# Setting the biaxial strain in the (100) plane for a target minimum direct gap in Si5GeN8 (Pm)

Calculations with PBE in SIESTA 5.4.2 are used to find the biaxial strain in the (100) plane at which the minimum direct gap of Si5GeN8 (Pm) comes to 4.590 eV, within 0.010 eV. The atomic positions and cell shapes were taken from LDA relaxations done beforehand. The available runs cover -2.25, -1.5, -0.75 and 0 % and nothing in between.

We start at 0 % and obtain 4.298 eV. The search began at one boundary of the settings, where the value proved too low. Moving to the only side left, it tries -0.75 % and finds 4.406 eV. A straight line through the last two runs reaches the target at about -2.03 %. The nearest available setting is -2.25 %, which gives 4.588 eV. With the target reached within the tolerance, no further runs are needed. In total the search took three runs.